To identify which of 11 crystals that contain niobium reaches an elastic constant C44 of 293.3 GPa within 9.0 GPa, the elastic constant C44 is calculated candidate by candidate with LDA as implemented in SIESTA. The following table lists the candidates together with their volume per atom, taken from earlier calculations.

| candidate | structure | volume per atom (Å³) |
|---|---|---|
| TaNbGe2 | P4/mmm | 17.351 |
| Sr2TiNbO6 | P4/mmm | 12.154 |
| CsNbO3 | cubic perovskite | 13.495 |
| NbN | NiAs type | 10.342 |
| NbN | WC type | 10.547 |
| NbVN2 | P-3m1 | 9.425 |
| NbPbO3 | cubic perovskite | 12.972 |
| NbInS4 | R-3m | 19.417 |
| Nb3ReS8 | R3m | 17.498 |
| TaNbC2 | P4/mmm | 10.825 |
| NbZn3 | Cu3Au type | 13.900 |

For crystals that contain niobium, it is known from earlier results that the elastic constant C44 is mostly lower where the volume per atom is larger. This relation served as a guide in the search.

1. A value of 117.2 GPa is found for the first candidate, CsNbO3.
2. The result lies below the target. Accordingly, NbN (NiAs type), whose volume per atom of 10.342 Å³ is smaller, is calculated next and gives 222.7 GPa.
3. This result is too low, so a crystal with a smaller volume per atom is taken next: NbVN2, with a volume per atom of 9.425 Å³. It gives 297.0 GPa.

This crystal is therefore the one that was sought, and the search was concluded after three runs.